Target: density equal to 4.73 g/cm³ within 0.05 g/cm³, among 11 crystals of space group Cm. Method r2SCAN, code VASP, one candidate per run.

Candidates with their known mean atomic mass:

```
candidate     mean atomic mass (u)
In3SbAsN                        93
ZrSi3Ge4                        58
AlGaO3                          29
GeSnSb2TeSe4                    98
Cd5HgTe3Se3                    115
CdHg3Te3Se                     147
NaLiGe4N6                       34
Ga5In2As7                       79
Al2Ga3InAs6                     69
Y2Sc3AlN6                       35
Mg4IBr7                         65
```

Earlier results for crystals of space group Cm show that those with a higher mean atomic mass mostly have a higher density. That guides the choice here.

First candidate: In3SbAsN, with a density of 6.05 g/cm³. Too high. Moving to a lower mean atomic mass, I ran NaLiGe4N6 (mean atomic mass 34 u) and got 4.72 g/cm³. This crystal meets the target within the tolerance. Total: two runs.